Locating a chosen formation energy among crystals that contain phosphorus

This section searches 12 crystals that contain phosphorus for a crystal with a formation energy of -0.685 eV/atom, to within 0.090 eV/atom. Each candidate in turn is calculated in VASP with PBE+U. The following table gives the mean atomic mass, known already, for all candidates.

| candidate | structure | mean atomic mass (u) |
|---|---|---|
| FeP2F12 | I-42d | 23.05 |
| Li2MnP2O7 | C2/c | 20.23 |
| Ni6BiPO12 | F-43m | 39.20 |
| KEu2GaP2 | Ibam | 79.11 |
| Eu6Pd6P17 | I-43m | 71.62 |
| GdRu4P12 | Im-3 | 54.90 |
| Cs2NiP2O7 | Cc | 41.54 |
| MnCo3P4O16 | Pm | 25.48 |
| Ba3V2P4O18 | P-1 | 34.29 |
| BaVP2O8 | C2/c | 31.52 |
| MnCrP2O8 | P2_1/m | 24.74 |
| MnTlPO4 | P2_1/c | 50.61 |

For crystals that contain phosphorus, earlier results link a higher mean atomic mass to a higher formation energy in most cases. The choice of the next candidate follows this rule.

For FeP2F12, the first candidate, the calculation gives -2.839 eV/atom.

With the last value too low, Eu6Pd6P17 is taken next, as its mean atomic mass (71.62 u) is higher. The calculation yields -0.739 eV/atom.

That matches the target of -0.685 eV/atom within the tolerance, so this is the crystal that was looked for.